The question: at which pressure does the lattice parameter a of GaInN2 (P6_3mc) reach 3.296 Å, within 0.003 Å? Calculations with SevenNet-0 in SevenNet answer it. Runs are available only at 0, 2, 4, 6 and 8 GPa.

First run: at 0 GPa, the result is 3.340 Å. At this point the value is too high. A known fact helps here: pressure usually shortens the lattice parameters. It points the search toward 2 GPa. The value for 2 GPa is 3.325 Å. A linear estimate from the last two runs points to about 5.9 GPa. The closest setting we can use is 6 GPa. The result there is 3.297 Å. The target was 3.296 Å. This result lies within the tolerance, so we stop after three runs.